We look for the strain along [001] under uniaxial stress at which Ga2CuPS2 (I-4m2) has a mean nearest-neighbour distance of 2.3198 Å. A difference of 0.0008 Å is allowed. The runs use revTPSS in VASP. We can only run the calculation at 0, +1.5, +3 and +4.5 %. No other settings are available.

Our first calculation is at 0 %. It yields 2.3155 Å. So far the result is too low. Because stretching a crystal usually moves its atoms apart, the next setting is +1.5 %. It gives 2.3197 Å. That is within the tolerance, so the search stops here.